Task: among 10 crystals of space group P-31m, find one with a Debye temperature of 298.0 K (tolerance 9.0 K). Method: MACE-MPA-0, in MACE, one candidate per run.

The table lists the volume per atom of each candidate as obtained in earlier calculations.

```
candidate,volume per atom (Å³)
ScGaCu2O4,12.330
SrAs2O6,12.964
TiCr2Mo3N6,9.447
BaNb2O6,16.346
LaCrTeO6,14.457
Mn2N,9.796
SnSb2O6,14.861
Zr10AlSnPb6,22.947
Ni2Ir7,13.847
Al5InAg6O12,12.082
```

In earlier results for crystals of space group P-31m, the Debye temperature is mostly lower where the volume per atom is larger. This is used to select among the candidates.

First, SrAs2O6. Result: 486.1 K. Too high, so a crystal with a larger volume per atom is next: SnSb2O6, with volume per atom 14.861 Å³. It gives 342.5 K. A straight line through the last two results puts the target at a volume per atom of about 15.449 Å³. Nearest among those left: BaNb2O6 (16.346 Å³), which gives 355.8 K. Against the rule of thumb, BaNb2O6 moved the result away from the target. Volume per atom alone does not decide, and the search goes on. Since the last result is too high, the next candidate has a larger volume per atom: Zr10AlSnPb6, at 22.947 Å³, giving 297.6 K. 297.6 K for Zr10AlSnPb6 is within the tolerance. Search finished after four runs.